Which of 15 crystals that contain copper has a maximum atomic spin moment of 2.09 μB, within 0.20 μB? The maximum atomic spin moment is calculated for one candidate at a time with PBE+U in VASP. Candidates and their volume per atom, from prior calculations:

<table>
<tr><th>candidate</th><th>structure</th><th>volume per atom (Å³)</th></tr>
<tr><td>LaGdCu4Sn4</td><td>P4mm</td><td>21.5</td></tr>
<tr><td>LiCrCu2F7</td><td>C2/c</td><td>12.5</td></tr>
<tr><td>VNiCuF6</td><td>P4_2nm</td><td>12.3</td></tr>
<tr><td>LaCr4Cu3O12</td><td>Immm</td><td>10.3</td></tr>
<tr><td>Cr4Cu3PbO12</td><td>R-3</td><td>10.3</td></tr>
<tr><td>Ni3CuO2F6</td><td>P2_1/c</td><td>11.4</td></tr>
<tr><td>YMn4Cu3O12</td><td>Im-3</td><td>10.2</td></tr>
<tr><td>Ca3VCuO6</td><td>C2/c</td><td>12.3</td></tr>
<tr><td>Mn2CrCu6F18</td><td>P-3m1</td><td>12.6</td></tr>
<tr><td>MnCu2O2F</td><td>P-1</td><td>12.1</td></tr>
<tr><td>CrNiCu2O4</td><td>P2/c</td><td>11.4</td></tr>
<tr><td>K4FeCu3F12</td><td>Amm2</td><td>14.3</td></tr>
<tr><td>Gd3Ga2Cu6</td><td>Im-3m</td><td>17.8</td></tr>
<tr><td>Gd3AlCu8</td><td>P6_3/mmc</td><td>16.9</td></tr>
<tr><td>Ni5CuO8</td><td>R-3m</td><td>10.1</td></tr>
</table>

Among crystals that contain copper, a larger volume per atom mostly goes with a larger maximum atomic spin moment, according to earlier results. The search uses this.

Run 1 is Gd3Ga2Cu6. Its maximum atomic spin moment is 6.96 μB.

To bring the value down, Ni5CuO8 is taken next, with a smaller volume per atom of 10.1 Å³. It gives 2.00 μB.

The target value 2.09 μB is met by this crystal, and the search stops.